The effective hole mass of CdSe (zinc blende) is to be brought to 0.228 mₑ, within 0.007 mₑ, by choosing the share of Se replaced by S. The calculations use Quantum ESPRESSO with PBEsol. Calculations can be done at 0, 25, 50, 75 and 100 % and at no other setting.

The first run, at 25 %, gives 0.155 mₑ. With the value too low and the direction unknown after one run, the next run is at 50 %. It yields 0.198 mₑ. A linear estimate from the last two runs puts the target at about 67 %. The nearest available setting, 75 %, gives 0.225 mₑ. This agrees with 0.228 mₑ to within the tolerance, and the search is complete.